Using GPAW with PBEsol, we search for the biaxial strain in the (0001) plane that gives Cr2O3 (R-3c) a mean nearest-neighbour distance of 1.9382 Å, accepting any result within 0.0005 Å of this value. Within the present set of calculations, the setting can take only the values -0.5, 0, +0.5 and +1 %, and values in between are not accessible.

The search opens with a run at 0 %, which gives 1.9419 Å.

As the current result is too high and stretching a crystal usually moves its atoms apart, the search continues on the side this indicates, with −0.5 %. That run gives 1.9384 Å.

The target of 1.9382 Å is thus met within the tolerance, which concludes the search.